## The minimum direct gap across crystals that contain arsenic and the search for a target value

Which of 9 crystals that contain arsenic has a minimum direct gap of 0.84 eV, within 0.05 eV? The minimum direct gap is calculated for one candidate at a time with PBE in VASP. Earlier calculations provide the volume per atom for every candidate. These values are collected below.

```json
[
  {"candidate": "Al2In3As5", "structure": "Cm", "volume per atom (Å³)": 27.0},
  {"candidate": "Al5Ga2As5P2", "structure": "R3m", "volume per atom (Å³)": 22.8},
  {"candidate": "GaCuAsF", "structure": "I2_12_12_1", "volume per atom (Å³)": 21.5},
  {"candidate": "CsAsH2O4", "structure": "P2_1", "volume per atom (Å³)": 17.0},
  {"candidate": "LiAsO2", "structure": "R-3m", "volume per atom (Å³)": 10.9},
  {"candidate": "Al6Sb3AsP2", "structure": "Cm", "volume per atom (Å³)": 25.6},
  {"candidate": "BaSrCd4As4", "structure": "P-3m1", "volume per atom (Å³)": 27.4},
  {"candidate": "CaCdAsBr", "structure": "Pmm2", "volume per atom (Å³)": 36.5},
  {"candidate": "CsY2AsC", "structure": "P4mm", "volume per atom (Å³)": 35.3}
]
```

In crystals that contain arsenic, as earlier results show, those with a larger volume per atom mostly have a smaller minimum direct gap. The search is directed accordingly.

The first candidate is Al6Sb3AsP2, with a minimum direct gap of 0.37 eV. With the result below the target, we continue with GaCuAsF, whose volume per atom is smaller at 21.5 Å³. It gives 0.81 eV. The search thus ends with this crystal, which meets the target within the tolerance.